Search for the share of P replaced by As that gives CsZnBP2O8 (P-1) a target effective electron mass

The question is at which share of P replaced by As the effective electron mass of CsZnBP2O8 (P-1) reaches 0.59 mₑ, within 0.01 mₑ. Calculations with PBE in CP2K answer it. The geometries come from a prior relaxation with LDA. No runs can be made at settings other than 25, 50, 75 and 100 %.

Run 1: 50 %. Result: 0.65 mₑ. This is above the target. A second point is needed to see the trend. It is taken at 100 % and gives 0.54 mₑ.

A linear estimate from the last two runs gives about 77 %. The closest setting available is 75 %. The run there gives 0.59 mₑ. This lies within the tolerance. The search ends after three runs.